Task: find the biaxial strain in the (001) plane at which the strain normal to the plane of MgZnO2 (Cmmm) reached 1.76 %, within 0.20 %. Calculations were run with PBE+D3 in SIESTA 5.4.2. Settings available for the runs: -1.6, -0.8, +0.8 and +1.6 %. Nothing in between could be run.

The series began at +0.8 %, with a result of -0.73 %.

The value so far was too low. Since a crystal that is stretched in a plane usually gets thinner across it, the next run used -0.8 %, on the side this pointed to, and gave 0.90 %.

The last two results, joined by a straight line, put the target near -1.64 %. The next run was at -1.6 %, the closest available, and gave 1.72 %.

That met the target within the tolerance. The search was closed after three runs.